Question: at which biaxial strain in the (010) plane does the strain normal to the plane of NiRuGe2 (P2_1) reach -1.5 %, within 0.4 %? We answer it with calculations using PBE in VASP 6.6.1. The available settings are -3, -1.5, +1.5 and +3 %. There are no runs at any other setting.

The first run is at -3 % and gives 4.4 %. Current value: too high. The physics says that a crystal that is stretched in a plane usually gets thinner across it, so the next setting is -1.5 %, and it yields 1.9 %. A straight line through the last two runs reaches the target at about +0.5 %. The nearest available setting is +1.5 %, which gives -1.5 %. That is close enough to -1.5 %, within the tolerance, so the search ends after three runs.